We seek the biaxial strain in the (001) plane at which Na3LiNb4O12 (C2) has a band gap of 4.102 eV. A deviation of 0.010 eV is accepted. The band gap is calculated with r2SCAN, using the unnamed plane-wave code. Runs are possible at -1.5, -0.75, 0, +0.75 and +1.5 %, and at no other setting.

A first calculation at 0 % yields 4.196 eV. The value is too high, but one run gives no direction. A further run at −0.75 % is needed. It yields 4.239 eV. The last two runs define a straight line. It meets the target at roughly +1.64 %. The closest setting available is +1.5 %, with a result of 4.082 eV. The results at 0 % and +1.5 % bracket the target. We choose +0.75 %, which lies between them. The value is 4.140 eV. Neither +0.75 % nor +1.5 % gives a result within the tolerance, although the target of 4.102 eV lies between them. No other setting lies in between. The closest result is 4.082 eV, from +1.5 %. A straight line between the two points meets the target near +1.24 %.